**Setting the band gap of GaAlSb2 (I-42d) by variation of thickness of a film with (110) faces**

For GaAlSb2 (I-42d), the thickness of a film with (110) faces was sought at which the band gap equalled 1.24 eV to within 0.02 eV. The band gap was calculated with HSE06 using the unnamed code. Only the settings 4.3, 8.7, 13 and 17.4 Å were accessible to the calculations.

At 4.3 Å, the initial calculation yielded 1.78 eV. Because the opening run sat at an extreme of the range and its result exceeded the target, the search continued from the one side left open. Setting 8.7 Å was tried next and yielded 1.23 eV. The value was within the tolerance, so the search concluded after two runs.